Finding the share of Ta replaced by Nb that gives TaN (P-62m) a set lattice parameter c

The share of Ta replaced by Nb is sought at which the lattice parameter c of TaN (P-62m) comes to 2.891 Å (tolerance 0.001 Å). Method: PBEsol in GPAW 26.7.0. The calculations can be run at 0, 16.7, 50, 83.3 and 100 % and at no other setting.

A first run at 16.7 % yields 2.896 Å.

Too high, so a probe at 0 % follows and gives 2.899 Å.

A straight line through the last two runs reaches the target near 45 %. The nearest available setting, 50 %, gives 2.891 Å.

This matches 2.891 Å within the tolerance. The search ends after three runs.